Question: at what biaxial strain in the (0001) plane is the density of SiC2 (P-3m1) equal to 3.148 g/cm³, within 0.006 g/cm³? Method: optB86b-vdW calculations with VASP. Keep in mind that runs can be done at -1, -0.5, 0, +0.5 and +1 % and nowhere in between.

The first run, at 0 %, gives 3.131 g/cm³. The current value is too low. Since stretching a crystal usually lowers its density, we choose -1 %, and the result is 3.187 g/cm³. A linear estimate from the last two runs points to about -0.30 %, so we run at -0.5 %, the closest setting, and get 3.159 g/cm³. The target 3.148 g/cm³ falls between the results of the neighbouring settings -0.5 % and 0 %. Both are outside the tolerance, so no setting succeeds. The nearest is -0.5 % with 3.159 g/cm³, and a line through both results crosses the target at roughly -0.30 %.